Here the strain along [001] under uniaxial stress serves as the setting to be tuned. The goal is a band gap of 0.91 eV for BP (zinc blende), within 0.03 eV, as calculated with PBEsol in the unnamed code. Each calculation must use one of the settings -2.4, -1.6, -0.8 and 0 %. Settings outside this list are not available.

The first run, at 0 %, gives 1.11 eV. The first run was made at an extreme setting. Its result was too high. This left only the settings on one side as candidates. The next choice was -1.6 %, which gave 0.81 eV.

A linear estimate from the last two results points to about -1.07 %. The run at -0.8 %, the closest available setting, gives 0.96 eV. No available setting gives a result within the tolerance. The target of 0.91 eV is bracketed by the neighbouring settings -1.6 % and -0.8 %. Of these, -0.8 % comes closest, with 0.96 eV. A straight line through the two results meets the target at roughly -1.07 %.